# Finding the strain along [0001] under uniaxial stress that gives AlGa5N6 (R3) the wanted transverse strain

We want to find the strain along [0001] under uniaxial stress at which AlGa5N6 (R3) has a transverse strain of -0.216 %, give or take 0.030 %. To find it, we run PBE in VASP. We can only run the calculation at a fixed set of settings, namely -1.6, -0.8, +0.8 and +1.6 %.

At -1.6 %, the first calculation comes out at 0.310 %.

The value so far is too high. We know that a crystal that is stretched in one direction usually shrinks across it, so the next setting should lie on the side that corrects this. That points to -0.8 %, which gives 0.152 %.

A linear estimate from the last two points puts the target near +1.06 %. So we go to +0.8 %, the closest available setting, and get -0.140 %.

We're closer but still short of the target, so we go on to +1.6 %. That gives -0.272 %.

Here we run out of settings. The target, -0.216 %, falls between the results for +0.8 % and +1.6 %, which sit next to each other in the list, yet both miss the tolerance. The nearest is +1.6 % with -0.272 %, and a linear estimate between them puts the target at roughly +1.26 %.